Identification of a crystal with a specified formation energy among crystals of space group Cm

Calculations with rev-vdW-DF2 in Quantum ESPRESSO 7.5 were run one candidate at a time to find which of 14 crystals of space group Cm gives a formation energy of -1.161 eV/atom within 0.030 eV/atom.

The table below gives the known mean atomic mass for every candidate.

```
candidate   mean atomic mass (u)
AlGaBN3                    24.92
Ge2BiSb3S8                 69.71
WSeS                       98.29
Ga5InTe6                  102.42
B3PN2                      15.24
Sn8Se5S3                   90.04
AlB5N6                     13.76
GaBiTeSe2                 112.85
Mo4Te5Se2S                100.98
Sb2Te2Se                  115.54
GaB5P2N4                   20.15
Al3GaB2N6                  21.36
W4Te7S                    138.38
B3AsN2                     22.56
```

Earlier results for crystals of space group Cm showed that those with a higher mean atomic mass mostly had a higher formation energy. This trend was used to choose the next candidate.

The search started with B3PN2, which gave -0.690 eV/atom. With the result too high, the search moved to a lower mean atomic mass: AlB5N6 (13.76 u), which gave -1.160 eV/atom. This crystal satisfied the criterion, and the search was closed.